Target: a density of 3.274 g/cm³ for SiC (P3m1), within 0.005 g/cm³. The setting to vary is the strain along [1-100] under uniaxial stress. All runs use r2SCAN in VASP 6.6.1. Only -2, -1, 0, +1 and +2 % can be used. Other settings are not available for runs.

At 0 %, the first calculation gives 3.224 g/cm³.

The value so far is too low. It is known that stretching a crystal usually lowers its density. The next setting is therefore -1 %. It gives 3.248 g/cm³.

A straight line through the last two runs reaches the target at about -2.1 %. The nearest available setting is -2 %. It gives 3.271 g/cm³.

The target is met. The search ends here, after three runs.